The task was to set the pressure so that PbSb2O6 (P-31m) had a volume per atom of 13.903 Å³, within 0.040 Å³. Calculations with r2SCAN in VASP answered it. We could run the calculations at 0, 1.5, 3, 4.5 and 6 GPa and at no other settings.

The search began at 3 GPa, which gave 14.278 Å³.

The current value was too high. The next step followed from the fact that pressure lowers the volume per atom. We chose 6 GPa. It gave 13.903 Å³.

That met the tolerance. The search was over after two runs.